We look for a crystal with a minimum optical phonon frequency of 83.8 cm⁻¹, give or take 4.0 cm⁻¹, among 12 crystals that contain indium. Each candidate is calculated in turn with PET-OMat-S in UPET. From earlier calculations, the bulk modulus of each candidate is already known. The values are listed below.

```
candidate           bulk modulus (GPa)
InBPN (P3m1)                     121.8
ScIn2Cu3O6 (C2/m)                122.9
InCo3O6 (R3)                     190.1
Li4InAgGe2 (R-3m)                 42.6
InAlN2 (P3m1)                    147.7
LiInCo4Se8 (F-43m)                66.6
InNi3AuBi (P3m1)                 115.7
AlInB2N4 (P3m1)                  207.5
MnInGe (P4/nmm)                   57.8
ScInS2 (P6_3/mmc)                 47.9
Al2GaIn2P5 (C2)                   71.6
ZnInAsTe (R3m)                    44.2
```

Among crystals that contain indium, a higher bulk modulus mostly goes with a higher minimum optical phonon frequency, according to earlier results. This guided which candidate to try next.

1. The first candidate is InAlN2, and its minimum optical phonon frequency comes out as 148.2 cm⁻¹.
2. The result is above the target. We therefore pick MnInGe, whose bulk modulus is lower at 57.8 GPa, and obtain 72.1 cm⁻¹.
3. A straight-line estimate through the latest two results gives a bulk modulus of about 71.6 GPa. Of the candidates not yet calculated, Al2GaIn2P5 lies nearest, at 71.6 GPa, and yields 86.5 cm⁻¹.

This is within the tolerance of the target value, so this crystal is the one we wanted and no further candidates need to be checked.